The question was which of 12 crystals of space group P1 has a band gap of 3.11 eV, within 0.10 eV. I calculated the band gap one candidate at a time with PBEsol in SIESTA 5.4.2.

Earlier calculations already give the mean nearest-neighbour distance of every candidate, listed below.

| candidate | mean nearest-neighbour distance (Å) |
|---|---|
| ZnCu2SnSe3S | 2.36 |
| Ta2SbAsO8 | 1.93 |
| Hf3WO8 | 2.05 |
| ZrZnCu2Se3S | 2.35 |
| Ga3In3As5P | 2.49 |
| Ga2HgS4 | 2.32 |
| SiGe3N4O2 | 1.75 |
| Mg2WMoH4O10 | 1.55 |
| Pd2AsP3 | 2.28 |
| Y2TaNbO8 | 2.03 |
| Al4Co2CuPt | 2.42 |
| Co2NiPdSi4 | 2.35 |

Among crystals of space group P1, a larger mean nearest-neighbour distance has mostly gone with a smaller band gap in earlier results. That steered which candidate I picked next. First up was Ga3In3As5P, with a result of 0.00 eV. That is too low, so the next candidate needed a smaller mean nearest-neighbour distance: Ta2SbAsO8, with 1.93 Å. It gave 2.38 eV. A straight line through the last two results puts the target at a mean nearest-neighbour distance of about 1.76 Å. Of the candidates left, SiGe3N4O2 comes nearest (1.75 Å), and it gave 3.09 eV. That matches the target of 3.11 eV, so the search among the crystals ended here after three runs.